We seek the pressure at which Li13Sn5 (P-3m1) has a volume per atom of 15.29 Å³. A deviation of 0.20 Å³ is accepted. The volume per atom is calculated with PBEsol, using the unnamed plane-wave code. Calculations are available only at the following settings: 0, 3, 6 and 9 GPa.

We begin at 0 GPa. The result is 17.52 Å³. The current value is too high. We recall that pressure lowers the volume per atom. This points to 3 GPa as the next setting, and the calculation gives 16.14 Å³.

Drawing a straight line through the last two points, we expect the target near 4.8 GPa. The run at 6 GPa, the nearest setting, gives 15.15 Å³. The target of 15.29 Å³ is thus met. The search required three runs.